Finding the biaxial strain in the (110) plane that gives SrLaGaO4 (I4mm) a desired volume per atom

This section seeks the biaxial strain in the (110) plane at which SrLaGaO4 (I4mm) attains a volume per atom of 13.154 Å³, to within 0.020 Å³, using PET-OMat-S+D3(BJ) as implemented in UPET 0.3.1. Calculations are available only at -1.5, -0.75, 0, +0.75 and +1.5 %, so the answer can be given only in terms of these settings.

Starting at 0 %, the first run returns 13.393 Å³. It is established that stretching a crystal usually gives it more volume. As the value found up to this point is too high, the search continued at -0.75 %, where the calculation gave 13.277 Å³. The last two runs, joined by a straight line, suggest that the target lies at about -1.55 %. The next run therefore uses -1.5 %, the nearest setting available, and gives 13.161 Å³. This falls within the tolerance around the target of 13.154 Å³, so the search closes after three runs.